The task is to find which of 13 crystals of space group P6/mmm that contain tin has a volume per atom of 21.6 Å³, within 0.2 Å³. For this, the volume per atom of one candidate after another is calculated with PBE, using VASP.

Each candidate has a known mean atomic mass, and these values are listed in the following table.

| candidate | mean atomic mass (u) |
|---|---|
| YNb6Sn6 | 104.51 |
| FeCoSn2 | 88.05 |
| AlNi6Sn6 | 83.95 |
| LaYRu6Sn4 | 109.09 |
| LaCu3Sn2 | 94.49 |
| YMn6Ge2Sn4 | 79.89 |
| TbFe6Ge2Sn4 | 85.70 |
| ErCo6Ge4Sn2 | 80.68 |
| TmMn6Sn6 | 93.14 |
| LuMn6Sn6 | 93.60 |
| HoMn6Sn6 | 92.83 |
| YNi6Ge2Sn4 | 81.63 |
| ErCo6Ge2Sn4 | 87.77 |

Among crystals of space group P6/mmm that contain tin, a higher mean atomic mass has mostly been found together with a larger volume per atom in earlier results. The search is guided by this rule.

The first candidate is LaCu3Sn2, for which a volume per atom of 20.5 Å³ is obtained. This result is too low, so a crystal with a higher mean atomic mass is chosen next: YNb6Sn6, whose mean atomic mass is 104.51 u. It gives 21.5 Å³. YNb6Sn6 meets the target with 21.5 Å³, after two runs.